For LaAlGe (I4_1md), the lattice parameter a should reach 4.366 Å, within 0.002 Å. The task is to find the pressure at which this happens. Each run is a PET-OMat-S calculation in UPET 0.3.1. Runs are possible only at the following settings: 0, 0.5, 1 and 1.5 GPa.

At 1.5 GPa, the first run gives 4.330 Å. So far the result is too low. Since pressure usually shortens the lattice parameters, the next setting should be 0.5 GPa. The run with 0.5 GPa gives 4.353 Å. A linear estimate from the last two runs puts the target near −0.07 GPa. The closest setting I can use is 0 GPa. The result there is 4.365 Å. The result matches 4.366 Å within the tolerance. So the search stops after three runs.